## Searching over pressure for a target shortest interatomic distance in Cd2SnO4 (Pbam)

Our question: at what pressure does the shortest interatomic distance of Cd2SnO4 (Pbam) reach 2.045 Å, within 0.001 Å? We answer it with PBEsol calculations in the unnamed code. Keep in mind that we cannot pick any setting we like. Runs exist for -2, 0, 0.3, 0.7, 1.5, 3, 5 and 7.5 GPa and nothing else.

First try: 0 GPa. This gives 2.061 Å.

So far the value is too high. Since pressure usually brings the atoms closer together, the search moves to 3 GPa. That run gives 2.051 Å.

Fit a straight line to the last two points. The target falls at roughly 4.80 GPa. So we run at 5 GPa, the nearest setting. We get 2.045 Å.

That is within the tolerance, so the search ends.